The aim is to identify which of 11 crystals of three elements has a refractive index of 1.57, within 0.04. The refractive index is calculated for one candidate at a time with LDA in Quantum ESPRESSO. Prior to these calculations, the structures had been relaxed using PBE. Earlier calculations provide the band gap for every candidate, as shown below.

```
candidate                 band gap (eV)
LaYO3 (P3m1)                       3.92
Li2ZrN2 (P-3m1)                    1.64
BaTiO3 (P4mm)                      1.72
KZnF3 (cubic perovskite)           3.44
ZrPtGe (half-Heusler)              1.19
RbBrO3 (R3m)                       3.93
YAuO2 (P6_3/mmc)                   2.67
BaTiO3 (Amm2)                      2.29
BaBrF (P4/nmm)                     4.63
Cs2PdCl6 (Fm-3m)                   1.35
Li4SO (P4/mmm)                     2.61
```

Earlier results for crystals of three elements show that those with a larger band gap mostly have a lower refractive index. This is used to guide the choice of candidates. Starting with Li4SO, a value of 1.90 was obtained. To bring the value down, the search moved to a larger band gap: KZnF3, with 3.44 eV, gave 1.56. This crystal reproduces 1.57 within the tolerance and is therefore the one that was looked for.